# Finding the share of Al replaced by In at which AlFeCo2 (Heusler) has the Young's modulus we want

Here is the question. At which share of Al replaced by In does the Young's modulus of AlFeCo2 (Heusler) reach 247 GPa, within 5 GPa? We answer it with PBEsol calculations in the unnamed code. The catch is that runs exist for 0, 33.3, 66.7 and 100 % and for nothing in between.

We start at 66.7 %. The result is 212 GPa. That is too low. One run does not tell us which way to go, so we try 100 %. It gives 186 GPa. A linear estimate from the last two points puts the target near 22 %. We run at 33.3 %, the closest available setting. That gives 245 GPa. This is close enough to 247 GPa. We are done, after three runs.